The question is which biaxial strain in the (001) plane gives RbAuO2 (Cmcm) a density of 5.94 g/cm³, to within 0.01 g/cm³, and it is answered by PET-OMAD-S calculations in UPET 0.3.1. Calculations are available only at 0, +0.8, +1.6 and +2.4 %, so the answer has to be chosen from among these settings.

A first calculation at 0 % yields 6.04 g/cm³. As the value we have is too high, we use the fact that stretching a crystal usually lowers its density to decide where to go next. This points to +1.6 %, for which the calculation gives 5.86 g/cm³. The linear estimate from the last two runs is about +0.89 %, so the next run is at the nearest available setting, +0.8 %. It gives 5.94 g/cm³. Since this lies within the tolerance of the target value, we stop here, having made three runs in total.